We seek the biaxial strain in the (001) plane that brings the mean nearest-neighbour distance of V3Se4 (C2/m) to 2.503 Å. The tolerance is 0.001 Å. Calculations use PET-OMat-S in UPET 0.3.1. Calculations are available only at -1, 0, +1 and +2 %.

The first run, at 0 %, gives 2.494 Å.

So far the value is too low. The next setting is +1 %, chosen because stretching a crystal usually moves its atoms apart. It gives 2.503 Å. The target is reached at +1 %, with 2.503 Å. In total, we made two runs.